Calculations with PBE in GPAW were used to find the strain along [0001] under uniaxial stress at which the maximum zone-centre phonon frequency without LO shift of Al2PN (R3m) came to 648.93 cm⁻¹, to within 1.00 cm⁻¹. Runs were available for -2.25, -1.5, -0.75 and 0 %, and only for these.

Starting at 0 %, the calculation returned 631.68 cm⁻¹. The value from the first run was too low. That run had used an extreme setting, so all remaining settings lay on one side of it, and -1.5 % came next, giving 648.52 cm⁻¹. With 648.52 cm⁻¹ at -1.5 %, the target of 648.93 cm⁻¹ was met. In total, two runs were made.